Which crystal, of 9 crystals with the rock-salt structure, reaches an elastic constant C12 of 44.96 GPa, within 5.00 GPa? Candidates are calculated singly with optPBE-vdW in VASP 6.6.1.

Below is the volume per atom for each candidate, as found in earlier calculations.

| candidate | volume per atom (Å³) |
|---|---|
| VN | 8.8 |
| BaO | 21.7 |
| SrO | 17.6 |
| PbO | 18.4 |
| MgO | 9.6 |
| CdO | 13.7 |
| CaO | 14.2 |
| TiN | 9.7 |
| BeO | 6.1 |

Earlier results for crystals with the rock-salt structure suggest that a larger volume per atom usually comes with a lower elastic constant C12. The search uses this.

1. For VN, the first candidate, the elastic constant C12 comes out as 158.19 GPa.
2. Too high. Next comes PbO, with a larger volume per atom of 18.4 Å³. Result: 53.17 GPa.
3. Above the target. BaO has a larger volume per atom, 21.7 Å³, and gives 44.59 GPa.

The result lies within the tolerance, so this is the crystal being sought.